# Tuning the minimum direct gap of HfO2 (rutile) by biaxial strain in the (001) plane

For HfO2 (rutile), we look for the biaxial strain in the (001) plane that brings the minimum direct gap to 3.86 eV, allowing a tolerance of 0.01 eV. Each run is a calculation with PBEsol in CP2K. We should keep in mind that runs can only be made at the following settings: -0.8, 0, +0.8 and +1.6 %.

Starting at 0 %, we find 3.96 eV. We are too high, but one run does not show which direction lowers the value. A second run at -0.8 % gives 4.03 eV. The straight line through the two most recent results crosses the target close to +1.14 %. So we run at +0.8 %, the nearest setting, and get 3.91 eV. If we draw a straight line through the last two points, it meets the target near +1.47 %. We take +1.6 %, the closest setting we have, and obtain 3.86 eV. This is within the tolerance, and the search is complete after four runs.